The aim is to find the shear strain between [11-20] and [1-100] for which BN (wurtzite) has a band gap of 6.52 eV, with a tolerance of 0.01 eV. Each run is a calculation with HSE06 in the unnamed code. Calculations are available only at the following settings: 0, +0.75, +1.5 and +2.25 %.

Starting at +1.5 %, we obtain 6.46 eV. Too low. Since one point says nothing about the direction, we make a second run at 0 %, which gives 6.52 eV. This meets the target within the tolerance. In total the search took two runs.